At which strain along [100] under uniaxial stress does the density of Ba2SrTi3O9 (Cmmm) reach 5.674 g/cm³, within 0.007 g/cm³? This was determined by rigid-ion Morse calculations in LAMMPS. The available settings are limited to -1.2, 0, +1.2 and +2.4 %.

The search begins at +2.4 %, where the result is 5.653 g/cm³.

The result up to this point is too low. Given that stretching a crystal usually lowers its density, the setting +1.2 % is taken next, and it gives 5.688 g/cm³. The target of 5.674 g/cm³ lies between the results for +1.2 % and +2.4 %, which are neighbouring settings, but neither result falls within the tolerance. The closer of the two is +1.2 %, with 5.688 g/cm³. Linear interpolation between the two results places the target at about +1.7 %.